Which share of Se replaced by Te gives Ga2SeS (single layer) a band gap of 0.934 eV, within 0.050 eV? Runs with PBE in GPAW 26.7.0 are used to find it. Runs are available only at 0, 25, 50, 75 and 100 %.

The search starts at 25 %. The result is 1.815 eV. The result is too high. To learn the direction, a second run is made at 50 %. It gives 1.328 eV. A linear estimate from the last two runs puts the target near 70 %. The closest setting is 75 %, which gives 1.155 eV. The step went the right way. It did not reach the target, so 100 % is next. It gives 0.937 eV. With 0.937 eV at 100 %, the search ends. It needed four runs.